The target is a volume per atom of 12.511 Å³ for TaNi2 (I4/mmm), with a tolerance of 0.030 Å³. We vary the pressure and calculate each setting with PBEsol in VASP 6.6.1. The choice is limited to 0, 5, 10 and 15 GPa. Runs at other settings are not possible.

A first run at 0 GPa yields 12.768 Å³. The result so far is too high, and pressure lowers the volume per atom. On that basis the search continues with 5 GPa, which returns 12.511 Å³. That is close enough to the target of 12.511 Å³, and the search stops after two runs.